The question is which of 13 crystals that contain aluminium has an estimated Vickers hardness of 11.94 GPa, within 0.30 GPa. The estimated Vickers hardness is calculated for one candidate at a time with PBE in VASP.

The candidates and their bulk moduli, as obtained in earlier calculations, are as follows:

```
candidate,structure,bulk modulus (GPa)
Al3SbAsP,Cm,64.5
Al5SbAs3P,R3m,64.9
Al3AsN2,P3m1,113.9
Al6As3P2N,P31m,83.6
AlGa4As5,R3m,62.2
Al2GaInSb4,Cm,44.7
AlInAs2,P3m1,56.8
GaAlN2,P-4m2,182.3
Al2Ga2Sb3As,Pm,50.9
Al2BSb2As,P3m1,63.1
Al4SbAsP2,P-42m,68.2
Al2In2SbAsP2,Pmm2,58.6
InAlN2,Pmn2_1,152.1
```

The choice of candidates is guided by earlier results for crystals that contain aluminium, in which a higher bulk modulus has mostly gone together with a higher estimated Vickers hardness. For the first candidate, GaAlN2, the calculated estimated Vickers hardness is 16.73 GPa. The result is too high, so a crystal whose bulk modulus is lower comes next. That is Al3AsN2 (113.9 GPa), which gives 7.12 GPa. A straight line through the last two results puts the target at a bulk modulus of about 148.2 GPa. Of the remaining candidates, InAlN2 comes closest at 152.1 GPa, and it gives 12.12 GPa. This crystal fits the requirement, so no further candidates need to be checked.